Tuning the volume per atom of AlCu2Ag (F-43m) by pressure

For AlCu2Ag (F-43m), we want the pressure at which its volume per atom equals 13.31 Å³ within 0.03 Å³. Runs with PET-OMAD-S in UPET settle this. The settings available for the runs were 0, 1.5, 3 and 6 GPa, and no others.

The search begins at 0 GPa, with a result of 13.45 Å³. The value so far is too high. Since pressure lowers the volume per atom, the next setting should lie on the side that corrects this, so we try 1.5 GPa, which gives 13.30 Å³. That is close enough to the target of 13.31 Å³, and the search stops after two runs.